The question is at what thickness of a film with (10-10) faces the minimum direct gap of InAs (wurtzite) equals 1.4 eV, give or take 0.1 eV. Each run is a PBEsol calculation in the unnamed plane-wave code. Keep in mind that runs are restricted to 3.7, 7.4, 11.2 and 14.9 Å.

A first run at 11.2 Å comes out at 0.6 eV. The value is below the target. To see which way the setting acts, we try 7.4 Å and get 0.8 eV. That step went the right way but not far enough, so the next run is further on, at 3.7 Å. It gives 1.4 eV. Good enough. The search is finished.